At which biaxial strain in the (0001) plane does WMoN2 (P6_3/mmc) have a strain normal to the plane of -0.5 %? A deviation of up to 0.1 % is accepted. The search uses PBE calculations run in SIESTA 5.4.2. Calculations can be performed at -1.6, -0.8, +0.8 and +1.6 % and at no other setting.

The first run is made at -1.6 %. It gives 0.9 %.

The current value is too high. It is known that a crystal that is stretched in a plane usually gets thinner across it. The next setting is chosen on that basis. The run uses +0.8 %. It gives -0.5 %. This matches the target of -0.5 % closely enough. The search ends.